This section searches 11 crystals of the CsCl type for a density of states near the Fermi level of 0.5 states/eV per atom within 0.1 states/eV per atom, calculating one candidate at a time with PBEsol in Elk 10.4.9. All calculations use structures relaxed beforehand with r2SCAN. The mean atomic mass of each candidate is already known and is listed in the following table.

| candidate | mean atomic mass (u) |
|---|---|
| AgW | 145.86 |
| ZrRu | 96.15 |
| AlCo | 42.96 |
| NbPt | 143.99 |
| TiPt | 121.47 |
| LaZn | 102.14 |
| AgRu | 104.47 |
| CdO | 64.20 |
| TaPt | 188.01 |
| VPt | 123.01 |
| LaIn | 126.86 |

For crystals of the CsCl type, previous calculations indicate that the density of states near the Fermi level is mostly higher where the mean atomic mass is higher. The candidates are selected on this basis.

The search begins with TaPt. Its density of states near the Fermi level is 1.4 states/eV per atom. Since the value is too high, the search moves to a lower mean atomic mass and takes VPt (123.01 u), which yields 1.8 states/eV per atom. The result for VPt moved away from the target, contrary to the rule of thumb, so the mean atomic mass alone does not determine the outcome. The search continues. Being above the target, the result points to a crystal with a lower mean atomic mass. For AlCo, with 42.96 u, the calculation gives 0.4 states/eV per atom. Since this crystal matches the target of 0.5 states/eV per atom, the search concludes with it.